Search for a given maximum zone-centre phonon frequency without LO shift among crystals of space group P2_13

Among 11 crystals of space group P2_13, one is sought whose maximum zone-centre phonon frequency without LO shift equals 484 cm⁻¹, to within 7 cm⁻¹. Candidates are calculated one after another with PBEsol, using Quantum ESPRESSO.

Each candidate's mean atomic mass has been determined previously and is shown below.

\begin{tabular}{lr}
\hline
candidate & mean atomic mass (u) \\
\hline
CoSi & 43.51 \\
TcSi & 62.54 \\
CoGe & 65.78 \\
RuSi & 64.58 \\
AlPt & 111.03 \\
AlRu & 64.03 \\
GaPd & 88.07 \\
FeSi & 41.97 \\
AlPd & 66.70 \\
RuGe & 86.85 \\
NaO3F & 18.00 \\
\hline
\end{tabular}

For crystals of space group P2_13, the maximum zone-centre phonon frequency without LO shift has been found in most cases to decrease as the mean atomic mass increases, which informs the selection of the next candidate. For RuGe, the first candidate, the maximum zone-centre phonon frequency without LO shift is found to be 301 cm⁻¹. As the result is too low, CoGe is chosen next, its mean atomic mass of 65.78 u being lower. It produces 299 cm⁻¹. For CoGe, the result moved away from the target in spite of the rule of thumb. Evidently the mean atomic mass is not all that matters, and further candidates are considered. As the result is too low, CoSi is chosen next, its mean atomic mass of 43.51 u being lower. It produces 438 cm⁻¹. A straight line through the last two results places the target at a mean atomic mass of about 36.14 u. Among the remaining candidates, FeSi comes nearest, with 41.97 u, and gives 480 cm⁻¹. This crystal thus satisfies the condition of the search, which ends here.